Target: a minimum direct gap of 1.516 eV, within 0.040 eV, among 8 crystals that contain arsenic. Each candidate is calculated in turn with revPBE in GPAW 26.7.0. Prior to the calculations, each structure was relaxed with PBE. Already available for all candidates is the mean atomic mass, shown below.

\begin{tabular}{lr}
\hline
candidate & mean atomic mass (u) \\
\hline
Al4GaAs2P3 (Imm2) & 42.0 \\
Ga3As2P (Imm2) & 65.0 \\
Al3GaB2As6 (Cm) & 51.8 \\
AlIn3As2P2 (Cm) & 72.9 \\
LiBeAs (P4/nmm) & 30.3 \\
Ga4AsP3 (Cm) & 55.8 \\
Al3Ga2As3P2 (Imm2) & 50.7 \\
AlB2AsP2 (P3m1) & 30.9 \\
\hline
\end{tabular}

Earlier results for crystals that contain arsenic show that those with a higher mean atomic mass mostly have a smaller minimum direct gap. This guides the choice of candidates. A first calculation for Ga4AsP3 returns 1.129 eV. With the result too low, the search moves to Al4GaAs2P3, whose mean atomic mass is 42.0 u, a lower value. It yields 1.530 eV. That matches the target of 1.516 eV, and the search ends after two runs.